At what pressure does the density of H3C8N2O2 (P2_1) come to 1.865 g/cm³, within 0.020 g/cm³? Calculations with rVV10 in the unnamed plane-wave code provide the answer. Only a fixed set of settings could be run, namely 0, 1.5, 3 and 6 GPa.

I began at 0 GPa, which gave 1.668 g/cm³.
The last result was too low, and because pressure raises the density, the following run used 1.5 GPa. It returned 1.792 g/cm³.
The last two runs, joined by a straight line, point to about 2.4 GPa. I therefore calculated at 3 GPa and obtained 1.878 g/cm³.
This falls within the tolerance, and the search was complete.